Determining the shear strain between [100] and [010] needed for a given effective electron mass of FeAsS (P2_1/c)

The task is to find the shear strain between [100] and [010] at which FeAsS (P2_1/c) has an effective electron mass of 2.95 mₑ, allowing a deviation of 0.01 mₑ. To do so, we perform calculations with rSCAN in VASP. The crystal structures used here had previously been relaxed with PBEsol. In the present case, a calculation can be run at 0, +2.25, +4.5 and +6.75 % only.

To begin with, we try +2.25 %, and the result is 2.89 mₑ.

This is too low. Since a single run does not tell us in which direction to go, we make a second run at +4.5 %, which gives 2.92 mₑ.

Assuming a straight line through the two most recent points, we expect the target at about +6.8 %. The run at +6.75 %, the nearest available setting, gives 2.95 mₑ.

The result meets the target of 2.95 mₑ within the tolerance, and no further runs are needed.